Which of the crystals of space group Cmmm that contain oxygen has the wanted volume per atom

I want to find which of 10 crystals of space group Cmmm that contain oxygen has a volume per atom of 14.0 Å³, within 0.2 Å³. I calculate the volume per atom one candidate at a time with MACE-MPA-0 in MACE.

Below are the candidates with their known mean atomic mass.

| candidate | mean atomic mass (u) |
|---|---|
| GePbS2O2 | 62.7 |
| Si3CO8 | 18.7 |
| Ti2Sn3O10 | 40.8 |
| Nb2O5 | 38.0 |
| TaCrS2O2 | 54.8 |
| NaSrTa2O6 | 56.9 |
| NaLaZr2O6 | 44.0 |
| TaBiO4 | 75.7 |
| Ti3VO8 | 26.9 |
| Ba4TiRuO8 | 59.0 |

I rely on a trend seen in earlier results for crystals of space group Cmmm that contain oxygen: those with a higher mean atomic mass mostly have a larger volume per atom. I start with TaBiO4, which gives 14.6 Å³. That is too high, so I take a crystal with a lower mean atomic mass: GePbS2O2, with 62.7 u. It gives 17.5 Å³. The rule of thumb fails for GePbS2O2: the result moved away from the target. Clearly the mean atomic mass is not all that matters. I keep searching. To bring the value down I go to a lower mean atomic mass: Ti2Sn3O10 at 40.8 u gives 11.8 Å³. Drawing a straight line through the two most recent results, the target corresponds to a mean atomic mass of roughly 49.3 u. Of the candidates left, NaLaZr2O6 (44.0 u) is nearest, and its result is 13.9 Å³. So this is the one, found after four runs.